Among 11 crystals that contain tellurium, we look for one whose band gap is 1.02 eV, to within 0.06 eV. Each candidate is calculated separately with r2SCAN, using GPAW.

From earlier calculations, the formation energy of each candidate is already known. The values are listed below.

```
candidate     structure  formation energy (eV/atom)
GaInTe2          P4/mmm                      -0.300
Zn4TeSeS2            Pm                      -0.811
Cd2Sn2TeSe3      P4/mmm                      -0.449
Ag2Te            I4/mmm                      -0.047
K2TiAg2Te4     P4_2/mcm                      -0.825
Ca2TeSe             R3m                      -1.803
GaTlTeS            Fmmm                      -0.065
Cd4TeSeS2            Cm                      -0.711
CaCu2GeTe4          I-4                      -0.422
In2Sb2Te3Se3       Imm2                      -0.190
Pb4TeSe2S          C2/m                      -0.614
```

Among crystals that contain tellurium, a higher formation energy has mostly gone together with a smaller band gap in earlier results. This helps us decide which candidate to try next.

We begin with Ag2Te, which gives 0.00 eV. This is too low, so we turn to a crystal with a lower formation energy: Pb4TeSe2S, whose formation energy is -0.614 eV/atom. It gives 0.74 eV. A linear estimate gives a formation energy of about -0.829 eV/atom. Among the remaining candidates, K2TiAg2Te4 comes closest at -0.825 eV/atom. It gives 1.03 eV. This is close enough to the target, so we have found the crystal in question.